**A crystal with the wanted electron affinity, picked from films that contain sulfur**

Looking for an electron affinity of 2.798 eV within 0.090 eV among 12 films that contain sulfur, calculating one candidate at a time with PBE0@PBE in GPAW. All geometries had been relaxed with PBE before this step.

From earlier calculations we already know the band gap for every candidate. Here they are:

| candidate | crystal structure | film | band gap (eV) |
|---|---|---|---|
| AgGaS2(110) | I-42d | 4.1 Å | 4.3 |
| Pb6Te2SeS3(110) | P2/m | 11.5 Å | 1.7 |
| ZnCd2Te2S(010) | Cm | 8.8 Å | 3.1 |
| BaSrS2(001) | – | 12 Å, Ba at the surface | 3.9 |
| RuGeS(100) | Pmn2_1 | 7.4 Å | 0.4 |
| MgZnSeS(11-20) | P3m1 | 10.1 Å | 4.1 |
| SnPb2SeS2(010) | Cm | 6.4 Å | 1.7 |
| CdHgS2(11-20) | R3m | 4.2 Å | 3.2 |
| CdPbSeS(11-20) | R3m | 10.6 Å | 3.0 |
| MgPbSeS(11-20) | R3m | 8.1 Å | 3.3 |
| ZnS(10-10) | P6_3mc | 4.4 Å | 2.5 |
| SrS(110) | rock salt | 12.9 Å | 3.9 |

Earlier results for films that contain sulfur show that those with a larger band gap mostly have a smaller electron affinity, which helps pick the next candidate.

SrS(110) goes first and gives 1.387 eV. Too low, so we chose ZnS(10-10), with a smaller band gap of 2.5 eV. It gives 3.588 eV. Linear estimate: a band gap of about 3.0 eV. The nearest remaining candidate is CdPbSeS(11-20) at 3.0 eV, which gives 3.111 eV. Going by a linear estimate, the target sits at a band gap of about 3.3 eV. We ran MgPbSeS(11-20) (3.3 eV), the closest left, and got 2.743 eV. This one fits 2.798 eV within the tolerance, so the search ends here after four runs.